# Finding the pressure that gives Kr (fcc) its desired volume per atom

The aim here is to find the pressure at which Kr (fcc) attains a volume per atom of 31.4 Å³, to within 0.8 Å³. The answer comes from calculations with HSE06+D3, run in VASP. Calculations are available only at the following settings: 0, 2, 4, 6 and 8 GPa.

A first calculation at 2 GPa yields 38.0 Å³. It is well established that pressure lowers the volume per atom. As the current result was too high, the setting 4 GPa was the sensible next choice, and it returned 33.5 Å³. The change was in the right sense but too small, and the search proceeds further, to 6 GPa, where the result is 30.9 Å³. The result falls within the tolerance, which concludes the search. An interpolation between the calculated points places the exact value of 31.4 Å³ near 5.62 GPa.